Locating a chosen density within crystals that contain germanium

I looked for a crystal among 11 crystals that contain germanium with a density of 7.84 g/cm³, within 0.20 g/cm³, calculating the density for one candidate at a time with r2SCAN in VASP 6.6.1. The table below gives the known mean atomic mass for every candidate.

| candidate | structure | mean atomic mass (u) |
|---|---|---|
| Ti2TaPd3SiGe2 | Pm | 85.5 |
| SiGeO4 | P312 | 27.5 |
| KGeSb | P6_3mc | 77.8 |
| Si5Ge3SnC3 | Cm | 42.8 |
| GeSb | CsCl type | 97.2 |
| Zr3HfSi2Ge2 | Pm | 81.7 |
| Si11Ge | Pmm2 | 31.8 |
| Ge2SnO3 | P4/mmm | 52.0 |
| Si9Ge7 | P3m1 | 47.6 |
| InCuGeSnO6 | R3 | 46.6 |
| LiYGe | P6_3mc | 56.2 |

For crystals that contain germanium, earlier calculations show that the density mostly rises with the mean atomic mass: a higher mean atomic mass usually comes with a higher density. This guided my choice. Starting with Ti2TaPd3SiGe2, I obtain 9.22 g/cm³. Because this is too high, I picked KGeSb next, with a lower mean atomic mass (77.8 u). The calculation yields 4.02 g/cm³. A linear estimate from the last two points gives a mean atomic mass of about 83.5 u, so I chose Zr3HfSi2Ge2, whose mean atomic mass of 81.7 u is the nearest among the remaining candidates. This gives 7.53 g/cm³. Based on the results so far and the rule that guided the search, the crystal I was looking for should have a mean atomic mass between 81.7 u and 85.5 u. None of the candidates I had not yet tried falls in that range, so I ended the search after three runs. The closest result was that of Zr3HfSi2Ge2, with 7.53 g/cm³.